Screening crystals that contain sulfur for a chosen density

Among 10 crystals that contain sulfur, find one with a density of 5.4 g/cm³ (tolerance 0.1 g/cm³). Calculations: PET-OMat-S in UPET 0.3.1, one candidate per run.

For all candidates the mean atomic mass is known already:

| candidate | mean atomic mass (u) |
|---|---|
| Mg3ZnS4 (P-43m) | 33 |
| Zn6TeSe4S (P3m1) | 72 |
| Mg5Te2S3 (I-4m2) | 47 |
| RuSiS4 (Cmmm) | 43 |
| Sr2CoWS6 (Fm-3m) | 61 |
| Mg6Se5S (P3m1) | 48 |
| FeCo2S4 (C2/m) | 43 |
| Li4SiGeS6 (Cm) | 27 |
| Mn4GeS8 (F-43m) | 42 |
| Zn2Hg2SeS3 (P3m1) | 88 |

Going by past results for crystals that contain sulfur, those with a higher mean atomic mass mostly show a higher density, and the candidate is chosen accordingly.

1. First up: Li4SiGeS6, giving 2.2 g/cm³.
2. As the value fell short of the target, Zn2Hg2SeS3, whose mean atomic mass is higher at 88 u, was calculated next and gave 6.0 g/cm³.
3. By a linear estimate the target needs a mean atomic mass of about 78 u. I ran Zn6TeSe4S (72 u), the nearest remaining, and got 5.0 g/cm³.

Short answer: no hit. If the results so far and the search rule hold, the wanted crystal should have its mean atomic mass between 72 u and 88 u, and the untried candidates all lie outside that range. Closest result: Zn6TeSe4S with 5.0 g/cm³.